**Search among crystals that contain calcium for a target effective electron mass**

We searched 13 crystals that contain calcium for one with an effective electron mass of 0.66 mₑ (within 0.02 mₑ). Candidates were calculated one after another with WC in FLEUR MaX-R8.1. Structure relaxation had been done in advance, with PBEsol. From earlier calculations we had the following values of band gap for the candidates.

| candidate | band gap (eV) |
|---|---|
| CaMgGe (half-Heusler) | 0.7 |
| CaMg2Bi2 (P-3m1) | 0.5 |
| CaTiO3 (cubic perovskite) | 1.9 |
| CaTa2O6 (P-31m) | 4.2 |
| Ca2AsCl (P3m1) | 1.7 |
| Ca3AsI3 (Pm-3m) | 1.2 |
| CaClF (P4/nmm) | 5.5 |
| CaSe (rock salt) | 1.9 |
| CaBe2As2 (P-3m1) | 0.6 |
| Ca2RuH6 (Fm-3m) | 2.4 |
| BaCa2S3 (P-3m1) | 1.9 |
| Ca2PCl (P3m1) | 1.9 |
| CaZr2SnO6 (P4/mmm) | 2.6 |

Earlier results had shown that, for crystals that contain calcium, the band gap and effective electron mass mostly rise together, a larger band gap going with a larger effective electron mass. This informed the choice.

The first candidate was CaSe, and its effective electron mass came out as 0.37 mₑ. The result fell short of the target, so we went to CaZr2SnO6, whose band gap of 2.6 eV is larger. It gave 0.70 mₑ. A straight line through the last two results put the target at a band gap of about 2.5 eV. The nearest remaining candidate was Ca2RuH6 (2.4 eV), which gave 0.67 mₑ. So this was the crystal in question, found after three runs.